# Searching crystals of three elements for a chosen maximum zone-centre phonon frequency without LO shift

Among 13 crystals of three elements, we search for one with a maximum zone-centre phonon frequency without LO shift of 158.1 cm⁻¹, within 20.0 cm⁻¹, calculating each candidate in turn with revPBE in SIESTA.

Each candidate's mean nearest-neighbour distance comes from earlier calculations and appears in the table below.

| candidate | structure | mean nearest-neighbour distance (Å) |
|---|---|---|
| Y3GaN4 | P-43m | 2.163 |
| CuRhO2 | I4_1/amd | 2.109 |
| ZrHfN2 | P4/mmm | 2.297 |
| TiWO4 | Cmmm | 1.998 |
| YNiBi | half-Heusler | 2.817 |
| CrMoN2 | P-3m1 | 2.083 |
| Al3Sb2As | Imm2 | 2.581 |
| CuPdSn8 | C222 | 2.853 |
| BaZrO3 | cubic perovskite | 2.302 |
| Pb2SeS | P3m1 | 3.003 |
| LiBiO3 | R-3 | 2.172 |
| SnSiO4 | F-43m | 1.690 |
| TiTaRu2 | Heusler | 2.725 |

The search draws on a trend in earlier results for crystals of three elements. Those with a larger mean nearest-neighbour distance mostly show a lower maximum zone-centre phonon frequency without LO shift.

1. SnSiO4 goes first, with a maximum zone-centre phonon frequency without LO shift of 1032.5 cm⁻¹.
2. Too high. We turn to CuPdSn8, whose mean nearest-neighbour distance is larger at 2.853 Å, and obtain 156.1 cm⁻¹.

This crystal fits the target, and the search finishes after two runs.